This section describes a search among 13 crystals of space group Amm2 that contain phosphorus for a volume per atom of 30.556 Å³, allowing 0.600 Å³. Candidates are calculated one at a time with PET-MAD-S 1.6+D3(BJ) in UPET.

The mean atomic mass of each candidate is already known and is listed in the table below.

```
candidate   mean atomic mass (u)
Al2B4PN5                      17
GaIn3Sb3P                    101
Ga4SbP3                       62
In4SbP3                       84
Al4SbAs2P                     51
AlIn3Sb3P                     96
Al4AsP3                       34
Al2Ga2AsP3                    45
Li5PS4Cl2                     22
MoGeP2F4                      38
Ga4AsP3                       56
Al4SbP3                       40
AlInB2P4                      36
```

Among crystals of space group Amm2 that contain phosphorus, a higher mean atomic mass mostly goes with a larger volume per atom, as earlier results show. This tells us which candidates to try first.

For Ga4SbP3, the first candidate, the calculation yields 21.913 Å³. Too low. Following the rule of thumb, we move to a higher mean atomic mass and calculate GaIn3Sb3P (101 u), which gives 30.458 Å³. The result agrees with the target within the tolerance, so the search ends with this crystal.